The aim is to find, among 11 crystals that contain aluminium, one with an effective electron mass of 0.094 mₑ ± 0.020 mₑ. Candidates are calculated one by one with GLLB-SC in GPAW. Relaxation of the structures was done earlier with PBEsol, not with the method used here. Earlier calculations provide the band gap for all candidates. They are listed here.

```
candidate          band gap (eV)
AlGa2As3 (I-4m2)           1.612
Al2GaN3 (I-4m2)            5.085
KAlSiO4 (P31c)             8.634
AlGaO3 (R3c)               6.455
GaAl3N4 (I-42m)            5.474
AlGa2N3 (Cmc2_1)           4.229
Cs2AlAgF6 (Fm-3m)          7.091
ZnAl2S4 (spinel)           4.019
ScAlN2 (P-4m2)             4.423
AlB2BiO6 (C2)              7.084
Al4Sb3As (Cm)              1.661
```

For crystals that contain aluminium, a larger band gap mostly goes with a larger effective electron mass. The choice of candidate follows this.

A first calculation on KAlSiO4 gives 0.539 mₑ. Too high. Next is ScAlN2, whose band gap is smaller at 4.423 eV. The result is 0.697 mₑ. Contrary to the rule of thumb, the result for ScAlN2 moved away from the target. The band gap is not the only factor here. We go on. To bring the value down, a crystal with a smaller band gap is chosen. This is AlGa2As3 (1.612 eV), which gives 0.081 mₑ. This is the crystal sought. The search ends after three runs.